## Identifying a crystal of suitable defect formation energy among cadmium vacancies

To find a defect formation energy of 6.75 eV within 0.10 eV among 14 cadmium vacancies, the candidates are calculated one by one with PET-OMat-S+D3(BJ) in UPET.

Earlier calculations provide the outward shift of the neighbours for all candidates. These values are collected below.

<table>
<tr><th>candidate</th><th>crystal structure</th><th>defect</th><th>mean outward shift of neighbours (Å)</th></tr>
<tr><td>Zn3CdS4</td><td>P3m1</td><td>Cd vacancy, cell of 31 atoms</td><td>-0.20</td></tr>
<tr><td>MgZn2CdS4</td><td>P3m1</td><td>Cd vacancy, cell of 31 atoms</td><td>-0.19</td></tr>
<tr><td>Cd8Te6SeS</td><td>Pmm2</td><td>Cd vacancy (next to 2 Se and 2 Te), cell of 31 atoms</td><td>-0.32</td></tr>
<tr><td>CsCdF3</td><td>cubic perovskite</td><td>Cd vacancy, cell of 39 atoms</td><td>0.18</td></tr>
<tr><td>CdBiBrO2</td><td>P2_1/m</td><td>Cd vacancy, cell of 29 atoms</td><td>0.17</td></tr>
<tr><td>Zn4Cd2Te3S3</td><td>Cm</td><td>Cd vacancy (next to 2 S and 2 Te), cell of 35 atoms</td><td>-0.43</td></tr>
<tr><td>Cd6TeSe2S3</td><td>Cm</td><td>Cd vacancy (site 6 of 6), cell of 35 atoms</td><td>-0.21</td></tr>
<tr><td>Cd5Se2S3</td><td>R3m</td><td>Cd vacancy (site 1 of 5), cell of 29 atoms</td><td>-0.19</td></tr>
<tr><td>MgZnCdO3</td><td>P3m1</td><td>Cd vacancy (site 1 of 2), cell of 35 atoms</td><td>0.10</td></tr>
<tr><td>Cd6Se5S</td><td>P3m1</td><td>Cd vacancy (site 5 of 6), cell of 35 atoms</td><td>-0.22</td></tr>
<tr><td>Cd3HgTe2Se2</td><td>P3m1</td><td>Cd vacancy (site 3 of 3), cell of 31 atoms</td><td>-0.24</td></tr>
<tr><td>Zn2Cd2SeS3</td><td>P3m1</td><td>Cd vacancy (site 2 of 2), cell of 31 atoms</td><td>-0.15</td></tr>
<tr><td>Ga2CdSe4</td><td>I-4</td><td>Cd vacancy, +3% biaxial strain in the (001) plane, cell of 34 atoms</td><td>-0.30</td></tr>
<tr><td>Cd5HgS6</td><td>Cm</td><td>Cd vacancy (site 3 of 5), cell of 23 atoms</td><td>-0.10</td></tr>
</table>

The choice of candidates is guided by earlier results for cadmium vacancies, in which a larger outward shift of the neighbours mostly coincides with a higher defect formation energy.

Starting with the Cd vacancy in Cd6Se5S, the defect formation energy is found to be 3.13 eV. Because the result is too low, the Cd vacancy in CsCdF3 is calculated next. Its outward shift of the neighbours of 0.18 Å is larger, and it yields 6.78 eV. This crystal fulfils the condition, which concludes the search.